Calculations with PBEsol in Quantum ESPRESSO 7.5 were used to find the pressure that brought the minimum direct gap of CaCN2 (R-3m) to 4.13 eV, within 0.03 eV. The runs were limited to 0, 5, 10 and 20 GPa. No other settings were possible.

First run at 0 GPa: 4.28 eV. The first run had used a setting at one end of the range, and its result was too high. Only settings on one side were left, so 5 GPa came next. It gave 4.15 eV. The result lay within the tolerance, so the search stopped there.